Searching films with (10-10) faces that contain nitrogen for a chosen minimum direct gap

Which of 15 films with (10-10) faces that contain nitrogen had a minimum direct gap of 1.28 eV, within 0.10 eV? The minimum direct gap was calculated for one candidate at a time with PBEsol in Quantum ESPRESSO 7.5. Previous calculations supplied the starting point, namely the mean nearest-neighbour distance of each candidate, listed here.

```
candidate          crystal structure                     film  mean nearest-neighbour distance (Å)
GaIn3N4(10-10)                     –  12 Å, Ga at the surface                               2.0332
Sc2GaN3(10-10)                 P-3m1                    8.1 Å                               2.0166
InN(10-10)                  wurtzite                   12.3 Å                               2.1044
Li3N(10-10)                   P6/mmm                   12.5 Å                               2.0027
Al3GaIn2N6(10-10)                  –   9 Å, In at the surface                               1.9307
ScIn3N4(10-10)                     –  12 Å, Sc at the surface                               2.0788
Al5GaN6(10-10)                  P31m                   14.1 Å                               1.8656
AlGa3In2N6(10-10)               P31m                   14.8 Å                               1.9361
Al4As3N(10-10)                     –   14 Å, N at the surface                               2.2531
Sc2AlGa3N6(10-10)               P31m                   14.8 Å                               1.9291
Ti2InN3(10-10)                 P-3m1                    5.3 Å                               1.8753
Sc2Al3GaN6(10-10)                  –   9 Å, Sc at the surface                               1.9208
AlN(10-10)                  wurtzite                   13.5 Å                               1.8514
ZrCdN2(10-10)                   R-3m                    3.8 Å                               2.1417
AlGa5N6(10-10)                  P31m                   14.3 Å                               1.8990
```

Previous calculations on films with (10-10) faces that contain nitrogen had shown a tendency for the minimum direct gap to be smaller when the mean nearest-neighbour distance was larger. That tendency guided which candidate came next. The calculation for Al4As3N(10-10), the first candidate, gave 0.89 eV. That was too low, so the next candidate had a smaller mean nearest-neighbour distance: ZrCdN2(10-10), with 2.1417 Å. It gave 0.35 eV. Contrary to the rule of thumb, ZrCdN2(10-10) took the value further from the target. The mean nearest-neighbour distance alone did not decide the outcome, and the search continued. With the result too low, the next pick was Sc2GaN3(10-10), whose mean nearest-neighbour distance was smaller at 2.0166 Å. It gave 0.94 eV. According to a linear estimate, the target corresponded to a mean nearest-neighbour distance of about 1.9445 Å. The best match left was AlGa3In2N6(10-10), at 1.9361 Å, giving 1.24 eV. This crystal met the target, and the search ended there.